**Adjusting biaxial strain in the (0001) plane to set the mean nearest-neighbour distance of CsKBr2 (P-3m1)**

The question is at which biaxial strain in the (0001) plane the mean nearest-neighbour distance of CsKBr2 (P-3m1) equals 3.4409 Å, to within 0.0020 Å. It is answered by r2SCAN calculations carried out in VASP 6.6.1. Runs are available only at the following settings: -0.75, 0, +0.75 and +1.5 %.

The initial calculation at 0 % yields 3.4193 Å. Because stretching a crystal usually moves its atoms apart, and the value obtained so far is too low, the search moves to +0.75 %. This run gives 3.4296 Å. A straight line through the last two runs reaches the target at about +1.57 %. The nearest available setting is +1.5 %, which gives 3.4402 Å. This is within the tolerance, and the search ends.